The aim was to identify the biaxial strain in the (001) plane at which LiTiPbH6 (F-43m) has an in-plane stress of -0.8 GPa, within 0.1 GPa. To this end, PET-OMat-S calculations were carried out with UPET 0.3.1. Only the settings -2, -1, +1 and +2 % could be sampled in the calculations.

A value of 1.3 GPa resulted from the initial run at +2 %. The value obtained so far was too high. Since more stretching needs more tensile stress, the search moved to +1 %, which gave 0.7 GPa. The result moved toward the target without reaching it. A run at -2 %, further in the same direction, gave -1.5 GPa. The target is reached at about -1.0 % according to a straight line through the last two results. At -1 %, the closest available setting, -0.8 GPa was found. The target of -0.8 GPa is thus met within the tolerance, and the search was concluded after four runs.